# Matching a band gap within crystals that contain nitrogen

The goal is to find, among 10 crystals that contain nitrogen, one with a band gap of 2.9 eV ± 0.1 eV. Each candidate is calculated with PBE+D3(BJ) in VASP 6.6.1. Before these calculations, all structures had been relaxed with PBEsol. The mean atomic mass is available for each candidate beforehand:

| candidate | structure | mean atomic mass (u) |
|---|---|---|
| Li4PbN2 | I4_1/amd | 37.57 |
| AlGa2N3 | P3m1 | 34.74 |
| AlIn3N4 | Cm | 53.43 |
| Ge2SiN4 | Pm | 32.77 |
| LiH2N | I-4 | 5.74 |
| GaIn3SbN3 | Pmm2 | 72.25 |
| SiGe4SnN8 | Pm | 39.24 |
| Cd2SiGeN4 | P3m1 | 47.70 |
| InTlPN | R3m | 91.05 |
| LiH2N | Fddd | 5.74 |

Among crystals that contain nitrogen, a higher mean atomic mass has mostly gone with a smaller band gap in earlier results. The search uses this to pick candidates.

The first candidate is AlIn3N4, with a band gap of 0.4 eV.

Too low. The next candidate, LiH2N (I-4), has a lower mean atomic mass of 5.74 u and gives 3.4 eV.

Since the value is too high, we choose AlGa2N3, whose mean atomic mass is higher at 34.74 u. The result is 2.4 eV.

That is too low, so a crystal with a lower mean atomic mass comes next: Ge2SiN4, with a mean atomic mass of 32.77 u. It gives 2.9 eV.

With this result, the sought crystal is found and the search is complete.